Which of 15 crystals of space group Imm2 has a bulk modulus of 200.11 GPa, within 6.00 GPa? The bulk modulus is calculated with PET-OMat-S in UPET 0.3.1, one candidate at a time. The mean nearest-neighbour distance of each candidate is known from earlier calculations:

| candidate | mean nearest-neighbour distance (Å) |
|---|---|
| Li2GeTe3 | 2.650 |
| B5As2N3 | 1.661 |
| B3SbAsP | 2.081 |
| Al3PN2 | 1.986 |
| Ga3SbAsP | 2.495 |
| Zn5TeSeS3 | 2.429 |
| CoNiCu | 2.486 |
| AlIn4P5 | 2.497 |
| GaIn2Sb3 | 2.756 |
| ZnCd2Te2Se | 2.701 |
| SiGeC14 | 1.598 |
| Al3SbAsP | 2.489 |
| GaIn4Sb2P3 | 2.630 |
| Al5Sb4P | 2.574 |
| Ga2InN3 | 1.999 |

Previous results for crystals of space group Imm2 suggest a link: a larger mean nearest-neighbour distance mostly comes with a lower bulk modulus. The choice of candidates follows this. The first calculation, for Ga2InN3, gives 146.97 GPa. The result is below the target. A crystal with a smaller mean nearest-neighbour distance is next, B5As2N3 at 1.661 Å, and it gives 197.21 GPa. This crystal meets the target, which ends the search after two runs.